Finding the pressure that gives LuMn4Al8 (I4/mmm) a target volume per atom

Using MACE-MPA-0 in MACE, we looked for the pressure at which the volume per atom of LuMn4Al8 (I4/mmm) equals 14.518 Å³ to within 0.050 Å³. Runs are only possible at the following settings: 0, 2, 4 and 8 GPa.

At 0 GPa, the first calculation yields 14.817 Å³. Our current value is too high. Physics points the way here: pressure lowers the volume per atom. Following that, we moved to 4 GPa and obtained 14.279 Å³. From a straight line through the previous two points, the target should lie at roughly 2.2 GPa. Running at the nearest setting, 2 GPa, gives 14.526 Å³. This meets the tolerance, and the search is finished.